### Which of the crystals that contain beryllium comes closest to a target bulk modulus

Which of these 11 crystals that contain beryllium has a bulk modulus of 76.4 GPa, give or take 4.0 GPa? One candidate at a time, PBE calculations in the unnamed code answer that. From earlier calculations, the mean nearest-neighbour distance of each candidate is already known:

| candidate | structure | mean nearest-neighbour distance (Å) |
|---|---|---|
| TaBe12 | I4/mmm | 2.161 |
| Be3CoO4 | I-42m | 1.707 |
| Be3HgSeS3 | P3m1 | 2.180 |
| Ca2Be4AsP3 | Cm | 2.368 |
| MgBe3O4 | P3m1 | 1.665 |
| Be12Co | I4/mmm | 2.125 |
| Be3HgO4 | I-42m | 1.766 |
| Be2CdHgS4 | P3m1 | 2.222 |
| ZnBe2Cd3Se5S | P3m1 | 2.417 |
| BeAlGaO4 | P2_1/m | 1.728 |
| Be2Al3GaO8 | Pm | 1.722 |

Among crystals that contain beryllium, a larger mean nearest-neighbour distance mostly goes with a lower bulk modulus, at least in earlier results. That is a useful guide here.

The first candidate is TaBe12, and its bulk modulus comes out as 137.8 GPa.

Since the result is above the target, I picked ZnBe2Cd3Se5S, with a larger mean nearest-neighbour distance of 2.417 Å, and got 53.1 GPa.

The last two results, joined by a straight line, reach the target at a mean nearest-neighbour distance of about 2.347 Å. So next is Ca2Be4AsP3, with 2.368 Å, giving 78.7 GPa.

It falls within the tolerance, so the crystal has been found.